The formation energy is to be calculated, candidate by candidate, for 12 crystals of space group I-4 until one matches -2.962 eV/atom within 0.100 eV/atom. All runs use PBEsol in VASP.

For each candidate, the mean nearest-neighbour distance is known from earlier calculations and is listed below.

```
candidate   mean nearest-neighbour distance (Å)
Li3TlH8N4                                1.3365
MgCdPb2As4                               2.6434
Al2GaInN4                                1.9340
CdGePbTe4                                2.7119
NaGa2AgTe4                               2.6865
YV2GaO8                                  1.8034
Hf2NbAlO8                                1.8911
InTlTeS4                                 2.5328
ZnHgSiS4                                 2.2308
ZrHfSiGeO8                               1.7881
Ga4Ge2SeS                                2.4319
In2AgAuS4                                2.4829
```

Earlier results for crystals of space group I-4 show that a larger mean nearest-neighbour distance mostly goes with a higher formation energy, which guides the choice of candidates.

Starting with NaGa2AgTe4, we obtain a formation energy of -0.352 eV/atom. Too high: the next candidate needs a smaller mean nearest-neighbour distance. YV2GaO8, at 1.8034 Å, yields -2.524 eV/atom. From a straight line through the latest two points, the target corresponds to a mean nearest-neighbour distance of about 1.6253 Å. We calculate ZrHfSiGeO8 (1.7881 Å), the closest match, and obtain -2.974 eV/atom. This crystal meets the target of -2.962 eV/atom within the tolerance, so the search stops here.